In this example we search among 8 crystals that contain magnesium. The goal is a minimum direct gap of 1.97 eV, within 0.10 eV. We run HSE12 calculations in VASP, one candidate after another. The crystal structures were relaxed before these calculations. This was done with another method, r2SCAN.

The mean atomic mass does not need to be calculated. The table below gives it for every candidate.

| candidate | structure | mean atomic mass (u) |
|---|---|---|
| SrMgC4 | Cmmm | 26.7 |
| CaMgC4 | Cmmm | 18.7 |
| Li2MgSiSe3S | Cm | 41.9 |
| MgBi2O6 | P-42_1m | 59.8 |
| MgBi2O6 | Cmmm | 59.8 |
| NaMgSb | P4/nmm | 56.4 |
| MgAu2SiSe3S | Cm | 89.4 |
| KMgSb | P4/nmm | 61.7 |

For crystals that contain magnesium, a higher mean atomic mass mostly goes with a smaller minimum direct gap. Earlier results show this. It helps us pick the next candidate.

Let us begin with MgBi2O6 (Cmmm). Its minimum direct gap is 0.68 eV.

The target is higher than this. We move to a crystal with a lower mean atomic mass. That is Li2MgSiSe3S, at 41.9 u. The result is 3.90 eV.

By a straight line through the last two points, the target lies near 52.6 u in mean atomic mass. NaMgSb (56.4 u) is nearest and gives 1.93 eV.

That is a match. The crystal meets the target of 1.97 eV, and the search ends after three runs.